# Finding the biaxial strain in the (001) plane at which Hf2TiVN4 (P2/m) reaches a target density

Which biaxial strain in the (001) plane gives Hf2TiVN4 (P2/m) a density of 10.296 g/cm³, allowing 0.010 g/cm³? The answer comes from calculations with MACE-MPA-0, run in MACE. Runs can only be done at -2.4, -1.6, -0.8 and 0 %. Nothing in between is available.

A first run at −0.8 % gives a value of 10.209 g/cm³. So far the result is too low. It is known that stretching a crystal usually lowers its density. This points to −1.6 % as the next setting, and it gives 10.299 g/cm³. This meets the tolerance, which ends the search after two runs. Linear interpolation between the runs places an exact 10.296 g/cm³ near −1.573 %.